Here the target is a band gap of 4.65 eV for ZrHfSi2O8 (I-4m2), within 0.02 eV, and the quantity we vary is the biaxial strain in the (001) plane. Calculations are done with PBEsol in GPAW. Keep in mind that calculations are available only at 0, +1.5, +3 and +4.5 %, so the answer has to be one of these settings.

We start at +3 % and obtain 4.53 eV. Since the result lies below the target and a single run shows no trend, we add a run at 0 %. It gives 4.77 eV. Fitting a straight line to the last two results suggests +1.5 %. Rounding to the nearest available setting, we run +1.5 % and get 4.65 eV. That is within the tolerance, which ends the search after three runs.